At which biaxial strain in the (0001) plane does the band gap of CdCl2 (R-3m) reach 3.187 eV, within 0.010 eV? We answer this with LDA calculations in ABINIT. The underlying crystal structures were obtained by relaxation with r2SCAN+D3(BJ). The accessible settings are restricted to -1.5, -0.75, 0, +0.75 and +1.5 %.

The first run, at 0 %, gives 3.139 eV.

This is too low, and one run does not show the direction, so a second run follows at -0.75 %. It gives 3.193 eV.

The result lies within tolerance, so the search stops after two runs.

By interpolation, the value 3.187 eV itself corresponds to about -0.667 %.